### Screening the Young's modulus of crystals that contain arsenic

To find a crystal with a Young's modulus of 78 GPa within 2 GPa among 10 crystals that contain arsenic, candidates are calculated one after another with PBE in the unnamed plane-wave code.

Values of the volume per atom, known from earlier calculations, are given for each candidate in the table below.

```json
[
  {"candidate": "Al2Ga4As3P3", "structure": "Cm", "volume per atom (Å³)": 22.207},
  {"candidate": "Al7InAs2P6", "structure": "C2", "volume per atom (Å³)": 22.111},
  {"candidate": "Al4SbAs2P", "structure": "Amm2", "volume per atom (Å³)": 24.371},
  {"candidate": "Al2GaAsP2", "structure": "Imm2", "volume per atom (Å³)": 21.735},
  {"candidate": "Al2Ga2AsN3", "structure": "R3m", "volume per atom (Å³)": 13.499},
  {"candidate": "Cd2Sn2As3P", "structure": "C2", "volume per atom (Å³)": 28.559},
  {"candidate": "GaInAs2", "structure": "P-4m2", "volume per atom (Å³)": 26.573},
  {"candidate": "Sr3BAsO3", "structure": "P6_3/mmc", "volume per atom (Å³)": 20.027},
  {"candidate": "GaIn2As2P", "structure": "Imm2", "volume per atom (Å³)": 26.439},
  {"candidate": "Mg3SbAs", "structure": "Pmm2", "volume per atom (Å³)": 26.970}
]
```

The choice is guided by earlier results for crystals that contain arsenic: in these, a larger volume per atom mostly comes with a lower Young's modulus. For Al4SbAs2P, the first candidate, the result is 94 GPa. Since the result exceeds the target, the next choice is Cd2Sn2As3P, whose volume per atom of 28.559 Å³ is larger. It yields 62 GPa. Following a straight line through the two latest results, the target lies at a volume per atom near 26.465 Å³, so GaIn2As2P (26.439 Å³), the nearest remaining candidate, is tried and gives 79 GPa. This crystal meets the target of 78 GPa, so the search ends after three runs.